Calculations with revPBE in the unnamed plane-wave code were run to find the volume per atom that brought the pressure of CdTe (zinc blende) to -1.2 GPa within 0.2 GPa. No runs could be made outside the settings 31.634, 32.922, 34.135, 35.98, 37.479, 38.229 and 38.979 Å³.

Run one was done at 31.634 Å³ and gave 7.9 GPa. Because a smaller volume means a higher pressure, and because the value so far was too high, the search continued with 32.922 Å³. This run gave 5.5 GPa. The last two runs, joined by a straight line, indicated about 36.52 Å³. At 35.98 Å³, the closest available, the result was 1.4 GPa. By linear estimate from the two latest runs, the target lay near 37.92 Å³. The next run used 38.229 Å³ and gave -0.6 GPa. A linear estimate from the last two results put the target at about 38.90 Å³. The run was made at 38.979 Å³, the closest setting, and gave -1.1 GPa. This was within the tolerance, and the search ended after five runs.